The target was a band gap of 4.2 eV, within 0.1 eV, and the candidates were 13 crystals of space group I-4. I calculated them one at a time with HSE06@PBE in GPAW. Before these runs, the structures had already been relaxed with PBE. Here is the mean atomic mass for each candidate, which was known beforehand.

| candidate | mean atomic mass (u) |
|---|---|
| Mg4NbInO8 | 30.92 |
| HfGe2SnO8 | 47.54 |
| Mg2SiSnN4 | 31.43 |
| Zn2SiGeP4 | 44.42 |
| GaInHgTe4 | 127.93 |
| ZnAl2Se4 | 62.18 |
| SnSiO4 | 35.13 |
| ZnIn2Se4 | 87.27 |
| AlAsO4 | 27.65 |
| GeSnO4 | 42.56 |
| ZnGa2Se4 | 74.39 |
| GaAuGeSe4 | 93.60 |
| Zn4TeSe2S | 72.39 |

I relied on a trend seen in earlier results for crystals of space group I-4: a higher mean atomic mass mostly came with a smaller band gap. First I calculated GaInHgTe4. Its band gap was 1.2 eV. Too low, so I moved to a lower mean atomic mass and tried Zn4TeSe2S, whose mean atomic mass is 72.39 u. The result was 2.1 eV. The result was below the target, so the next candidate needed a lower mean atomic mass. I chose Mg2SiSnN4 (31.43 u), which gave 3.2 eV. The result fell short, so the next pick was AlAsO4, which has a lower mean atomic mass (27.65 u). That gave 6.2 eV. The result was above the target, so the next candidate needed a higher mean atomic mass. I chose Mg4NbInO8 (30.92 u), which gave 4.2 eV. With this crystal inside the tolerance, the search was complete after five runs.